## Selecting from crystals of two elements a crystal with a wanted effective hole mass

Among 13 crystals of two elements, we seek an effective hole mass of 3.709 mₑ, within 0.100 mₑ. Each trial is one LDA calculation in Quantum ESPRESSO 7.5. Below, minimum direct gap for each candidate, taken from earlier calculations.

<table>
<tr><th>candidate</th><th>structure</th><th>minimum direct gap (eV)</th></tr>
<tr><td>BaS</td><td>rock salt</td><td>1.988</td></tr>
<tr><td>CdF2</td><td>fluorite</td><td>3.302</td></tr>
<tr><td>Si11Sn</td><td>C2</td><td>0.498</td></tr>
<tr><td>V2O5</td><td>Pmmn</td><td>1.865</td></tr>
<tr><td>BeTe</td><td>wurtzite</td><td>2.828</td></tr>
<tr><td>BAs</td><td>zinc blende</td><td>3.292</td></tr>
<tr><td>SiO2</td><td>I-42d</td><td>5.794</td></tr>
<tr><td>BaO</td><td>rock salt</td><td>1.763</td></tr>
<tr><td>ZnSe</td><td>wurtzite</td><td>1.286</td></tr>
<tr><td>Ag2S</td><td>Pn-3m</td><td>1.743</td></tr>
<tr><td>AgCl</td><td>rock salt</td><td>3.148</td></tr>
<tr><td>ZnO</td><td>rock salt</td><td>2.666</td></tr>
<tr><td>TiO2</td><td>C2/m</td><td>3.038</td></tr>
</table>

Earlier results for crystals of two elements show minimum direct gap and effective hole mass mostly rising together: a larger minimum direct gap, a larger effective hole mass. The next candidate is chosen accordingly.

1. We start with ZnO: 0.737 mₑ.
2. Since the value is too low, SiO2 follows, its minimum direct gap being larger at 5.794 eV. It yields 3.667 mₑ.

This is the crystal sought, found after two runs.